The aim is a band gap of 3.97 eV for ZnS (P6_3mc), with a tolerance of 0.01 eV. The required biaxial strain in the (11-20) plane is located by a series of DD-RSH-CAM calculations in the unnamed plane-wave code. The calculations were carried out on structures that had already been relaxed with r2SCAN. The settings considered here are restricted to -0.8, 0, +0.8 and +1.6 %.

Starting at +1.6 %, the calculation gives 3.86 eV. The first calculation used the setting at one end of the range and gave a value below the target. The search was accordingly restricted to the remaining side, where +0.8 % yielded 3.97 eV. The target is thus reached within the tolerance, and the search was completed after two runs.